At what strain along [010] under uniaxial stress does the volume per atom of Nb3VO8 (Cmmm) reach 11.26 Å³ within 0.01 Å³? Runs with r2SCAN in the unnamed code settle this. Calculations are available only at -3, -2, -1 and 0 %, so the answer must be chosen from these settings.

In the first run, at 0 %, the value obtained is 11.47 Å³. The value so far is too high. Since stretching a crystal usually gives it more volume, the next run uses −1 %, which gives 11.40 Å³. A straight line through the two latest results gives about −3.0 % for the target. The nearest available setting, −3 %, yields 11.27 Å³. This agrees with the target of 11.26 Å³ within the tolerance, so the search ends after three runs.